This memo reports a search among 11 crystals of space group Cm that contain nitrogen for one with an effective hole mass of 0.402 mₑ, to within 0.020 mₑ. Candidates are calculated one after another with r2SCAN using the unnamed plane-wave code.

From earlier calculations, the band gap of each candidate is:

| candidate | band gap (eV) |
|---|---|
| Y7AlN8 | 1.54 |
| CuAg2C3S3N3 | 2.38 |
| Al4Ga2As3P2N | 0.36 |
| Ag3TeC3S2N3 | 2.47 |
| AlGa3P2N2 | 0.72 |
| InAlN2 | 1.62 |
| Y2ScGa2InN6 | 1.79 |
| AlGa2In3N6 | 1.06 |
| B6PN5 | 1.66 |
| CuAg2SeC3S2N3 | 2.25 |
| Al2GaInN4 | 2.37 |

Among crystals of space group Cm that contain nitrogen, a larger band gap has mostly gone with a larger effective hole mass in earlier results, and the search uses this as a guide.

First up is Y2ScGa2InN6, at 0.624 mₑ. Next, AlGa3P2N2, picked for its smaller band gap of 0.72 eV because the last value was too high. It returns 0.458 mₑ. On a linear estimate, the target corresponds to a band gap of about 0.36 eV. Running Al4Ga2As3P2N, the closest remaining candidate at 0.36 eV, gives 0.282 mₑ. After three runs, the search ends without a candidate. The guiding rule and the data collected place the required band gap between 0.36 eV and 0.72 eV, and no remaining untried candidate lies there. Closest result: AlGa3P2N2, with 0.458 mₑ.